Searching crystals that contain iridium for a target volume per atom

Search over 14 crystals that contain iridium for a volume per atom of 12.05 Å³, within 0.20 Å³. One PET-OMat-S calculation per candidate, run in UPET.

Already available for all candidates is the mean atomic mass:

| candidate | structure | mean atomic mass (u) |
|---|---|---|
| Mg2NiIr5B2 | P4/mbm | 109.0 |
| IrWO4 | P2_1/c | 73.3 |
| Ir2SiGe | P4/mmm | 121.3 |
| Ni2IrMoSi4 | Pm | 64.7 |
| IrRu3O8 | P2/m | 52.0 |
| Ag3Ir | Pmm2 | 129.0 |
| IrW | P4/nmm | 188.0 |
| Ti4CoIr7 | C2/m | 133.0 |
| Cu2Ir | I4/mmm | 106.4 |
| Al4NiPtIr2 | Pm | 93.3 |
| Co2NiIr | P2_1/m | 92.2 |
| Co3Ir | P4/mmm | 92.3 |
| Al12CuIr3 | Pmm2 | 60.2 |
| AgIr | WC type | 150.0 |

In earlier results for crystals that contain iridium, mean atomic mass and volume per atom mostly rise together: a higher mean atomic mass goes with a larger volume per atom. The next candidate is chosen on that basis.

The search starts at IrWO4, which gives a volume per atom of 11.56 Å³.

Too low. Co2NiIr, whose mean atomic mass is 92.2 u, is higher in mean atomic mass and gives 11.93 Å³.

This crystal matches the target within the tolerance, which ends the search after two runs.